Using SIESTA 5.4.2 with LDA, a series of runs is made to locate the pressure at which the lattice parameter a of Na2Au2TeSe (P4mm) matches 4.29 Å to within 0.01 Å. It should be borne in mind that the workflow permits runs at 0, 0.5, 1 and 1.5 GPa alone.

At 1 GPa, the starting point, the result is 4.25 Å.

It is known that pressure usually shortens the lattice parameters. With the present value too low, the search therefore moves to 0.5 GPa, which returns 4.27 Å.

On a linear estimate from the two most recent runs, the target lies near 0.00 GPa. A run at 0 GPa, the nearest available setting, gives 4.29 Å.

This falls within tolerance, so the search is complete after three runs.